Finding the pressure that gives Zr2Ni (I4/mcm) a chosen density

The pressure is varied until the density of Zr2Ni (I4/mcm) comes to 7.61 g/cm³, within 0.02 g/cm³. The runs use EAM in LAMMPS 22 Jul 2025. The available settings are 0, 2, 4 and 6 GPa, and no others can be run.

Starting at 0 GPa, the calculation gives 7.51 g/cm³. The current result is too low, and pressure raises the density. The search therefore continues with 2 GPa, which gives 7.62 g/cm³. This is within the tolerance. The search is complete.